Among 10 crystals of space group P4/nmm we look for a crystal whose refractive index is 1.899 to within 0.010. Each candidate is calculated separately with PBE, using the unnamed code.

The band gap of each candidate is known from earlier calculations and is listed below.

```
candidate  band gap (eV)
SrClF              5.946
BaIF               4.060
BaBrF              4.867
LaClO              4.069
YClO               5.132
ScClO              4.096
LuClO              4.493
KMgP               1.671
CaClF              5.661
BaClF              5.443
```

For crystals of space group P4/nmm, earlier results suggest that a larger band gap usually comes with a lower refractive index, so the choice follows that trend. First, BaBrF is calculated, with a refractive index of 1.790. Since the value falls short of the target, we turn to a crystal with a smaller band gap, ScClO (4.096 eV). Its result is 1.946. Linear estimate from the last two results: the target should lie at a band gap near 4.328 eV. The closest remaining candidate is LuClO, with 4.493 eV. Its result is 1.890. Since this value is within the tolerance of the target, the crystal is the one sought, found after three runs.